# Finding the biaxial strain in the (0001) plane that gives Sb2Te2Se (R-3m) a chosen maximum zone-centre phonon frequency without LO shift

We want the maximum zone-centre phonon frequency without LO shift of Sb2Te2Se (R-3m) at 183.9 cm⁻¹, within 0.6 cm⁻¹. Calculations with PBE+D3(BJ) in VASP 6.6.1 tell us which biaxial strain in the (0001) plane achieves this. We treat the settings as a discrete list: -1.6, -0.8, 0, +0.8 and +1.6 %. A run at any value outside this list is not possible.

A first calculation at 0 % gives 180.0 cm⁻¹. Too low. With only one run we lack a direction, so we calculate at -1.6 % and find 185.6 cm⁻¹. The last two runs, joined by a straight line, put the target at about -1.11 %. We take -0.8 % as the nearest setting and find 182.8 cm⁻¹. The target, 183.9 cm⁻¹, lies between the results for -1.6 % and -0.8 %, but neither is within the tolerance. The closest is -0.8 %, with 182.8 cm⁻¹. A straight line between the two results reaches the target at about -1.11 %.